We search 11 films with (010) faces for an electron affinity of 3.26 eV, within 0.09 eV. Each candidate is calculated in turn with PBE in GPAW. Relaxation of the structures was done earlier with PBEsol, not with the method used here. The following table gives the band gap of every candidate. The values come from earlier calculations.

| candidate | crystal structure | film | band gap (eV) |
|---|---|---|---|
| BaH2(010) | Pnma | 8.2 Å | 2.6 |
| AlIn2Sb2As(010) | Imm2 | 13.3 Å | 0.6 |
| MgSiP2(010) | Pna2_1 | 12.1 Å | 1.7 |
| LiC(010) | Immm | 4.8 Å | 3.6 |
| Mg2Zn2Te3S(010) | Cm | 10.6 Å | 2.1 |
| Al2GaN3(010) | – | 14 Å, Al at the surface | 2.3 |
| GaAlAs2(010) | Cm | 6.0 Å | 0.3 |
| Na2Zn2S3(010) | P2_1/c | 7.1 Å | 2.4 |
| Ga3SbAs2(010) | Imm2 | 18.6 Å | 0.6 |
| Hg2TeSe(010) | Pmc2_1 | 7.7 Å | 0.5 |
| ScGaN2(010) | Pmc2_1 | 5.9 Å | 1.5 |

For films with (010) faces, a larger band gap mostly goes with a smaller electron affinity. The choice of candidate follows this.

1. The search begins with Mg2Zn2Te3S(010). The calculated electron affinity is 3.39 eV.
2. The value is above the target, so we pick a larger band gap. Al2GaN3(010) has 2.3 eV and gives 3.26 eV.

This meets the target of 3.26 eV. The search ends here.